For InS (I4/mcm), the strain along [001] under uniaxial stress giving a volume per atom of 26.24 Å³ within 0.02 Å³ is located with SevenNet-0 calculations in SevenNet. Runs are restricted to -0.75, 0, +0.75 and +1.5 %, and no other settings can be used.

A first run is made at +1.5 %, giving 26.27 Å³.

It is known that stretching a crystal usually gives it more volume. With the current value too high, +0.75 % was therefore chosen next, and 26.19 Å³ was obtained. The search ends without a match. The results for +0.75 % and +1.5 %, which are adjacent settings, bracket 26.24 Å³, yet both fall outside the tolerance. +1.5 % comes closest, at 26.27 Å³. Linear interpolation places the target at roughly +1.22 %.